# Searching crystals of space group I-4 for a target effective hole mass

This entry identifies which of 9 crystals of space group I-4 has an effective hole mass of 0.83 mₑ, within 0.07 mₑ. It calculates the effective hole mass for one candidate at a time with PBEsol in SIESTA.

Each candidate already has a calculated band gap from earlier work, listed here:

```
candidate   band gap (eV)
Ca2SiSnP4           1.136
NbAsS4              0.358
ScNbS4              1.600
LiGa2AgSe4          1.261
Cd5Te4Se            0.680
GaInCdTe4           0.989
ZrHfTi2O8           3.134
AlInCu2Se4          0.411
HfTiS4              1.505
```

Earlier results for crystals of space group I-4 show that those with a larger band gap mostly have a larger effective hole mass. This guides the choice of candidates.

The search starts with GaInCdTe4, whose effective hole mass comes out at 0.18 mₑ. The value is too low, so ScNbS4, with a larger band gap of 1.600 eV, comes next and gives 2.00 mₑ. A linear estimate from the last two results places the target near a band gap of 1.207 eV. The closest candidate left is LiGa2AgSe4, at 1.261 eV, which yields 0.38 mₑ. A straight line through the last two results puts the target at a band gap of about 1.355 eV. Among the remaining candidates, HfTiS4 comes nearest (1.505 eV) and gives 1.92 mₑ. The search ends without a match. The results so far and the rule that guides the search place the wanted crystal at a band gap between 1.261 eV and 1.505 eV, but no untried candidate falls in that range. The closest result belongs to LiGa2AgSe4, at 0.38 mₑ.